Target: a formation energy of -0.594 eV/atom, within 0.100 eV/atom, among 14 crystals of space group Cm. Candidates are calculated sequentially with PBEsol in VASP 6.6.1.

For reference, the table below lists the volume per atom of every candidate, taken from earlier calculations.

```
candidate       volume per atom (Å³)
Li4As3PSe8                    20.256
Y2VAlO7                       13.928
Ge3PbSe4                      23.729
Sc4HfSi2GeO14                 12.418
Mn2WSiO7                      12.534
AlGa7As5N3                    17.948
MgCd2HgS4                     24.367
Hg3PbTe2Se2                   33.133
Mg3Sc2Al3InO12                10.923
AlGa2Cd3As3Se3                25.195
Ga2InAsP2                     22.578
Ti4TaW3C4                     12.571
Ga2B3N5                        7.801
Si4GeSn2PbC4                  16.932
```

The search draws on a trend seen in earlier results for crystals of space group Cm, where a larger volume per atom mostly comes with a higher formation energy.

The search starts with Ge3PbSe4. Its formation energy comes out at -0.293 eV/atom. As the value exceeds the target, a crystal with a smaller volume per atom is chosen next. This is Ga2InAsP2, at 22.578 Å³, and the result is -0.303 eV/atom. Since the value is too high, Li4As3PSe8 is tried next because of its smaller volume per atom of 20.256 Å³. Its result is -0.541 eV/atom. As this falls within the tolerance, the search ends with this crystal after three runs.